Here the search runs over 11 films with (010) faces. The aim is an electron affinity of 3.678 eV, within 0.100 eV, and each candidate is calculated separately with PBEsol in Quantum ESPRESSO. The following table gives, for each candidate, the band gap obtained in earlier calculations.

```
candidate,crystal structure,film,band gap (eV)
Al2In2As3P(010),Cm,6.2 Å,0.4
Na2SO4(010),Fddd,12.2 Å,4.4
ZnCl2(010),Pna2_1,7.8 Å,3.7
Ga3InAs2P2(010),Cm,8.0 Å,1.1
Al2BAs3(010),Imm2,17.1 Å,0.4
Ga3SbAsP(010),Cm,4.1 Å,1.4
In3SbAsP(010),Cm,4.4 Å,1.5
LaYO3(010),P2_1/m,3.8 Å,3.2
KCSN(010),Pbcm,9.9 Å,4.2
Sb2Te2Se(010),C2/m,6.3 Å,0.3
In2SbAs(010),Cm,20.1 Å,0.3
```

Earlier results for films with (010) faces show that those with a larger band gap mostly have a smaller electron affinity. This guides the choice of the next candidate.

1. The search starts with Ga3InAs2P2(010). Its electron affinity is 4.074 eV.
2. Since the value is too high, the next candidate is Ga3SbAsP(010), with a larger band gap of 1.4 eV. Its result is 3.761 eV.

This crystal satisfies the search, which ends here after two runs.